Finding a crystal with a given longitudinal speed of sound among crystals of space group I4/mmm that contain niobium

The aim of this search is to find which of 14 crystals of space group I4/mmm that contain niobium has a longitudinal speed of sound of 3.7 km/s, within 0.1 km/s. The longitudinal speed of sound is calculated with PET-MAD-S 1.6 in UPET for one candidate at a time. Earlier calculations provide the volume per atom of each candidate, and the table below summarises them.

```
candidate  volume per atom (Å³)
Ti2Nb2CN3                10.373
Hf3Nb2C5                 11.891
Nb2VCN2                  10.460
Nb4WMo3                  16.910
TiNb2CN2                 10.682
Hf4NbN5                  11.492
ZrNb2CN2                 11.490
Nb4CN2                   12.266
Nb2V3C5                  10.056
NbRu2                    15.097
Nb2Ru                    16.637
NbGe2                    16.212
Ti2Nb2C3N                10.648
TaNb7                    18.234
```

For crystals of space group I4/mmm that contain niobium, it is known from earlier results that the volume per atom and the longitudinal speed of sound mostly move in opposite directions: those with a larger volume per atom tend to have a lower longitudinal speed of sound. This served as a guide in choosing.

The first calculation is made for Ti2Nb2CN3 and gives 8.1 km/s.

This is too high, so a crystal with a larger volume per atom is tried next: TaNb7, whose volume per atom is 18.234 Å³. It gives 3.7 km/s.

This crystal therefore meets the target of 3.7 km/s, and no further candidates need to be examined.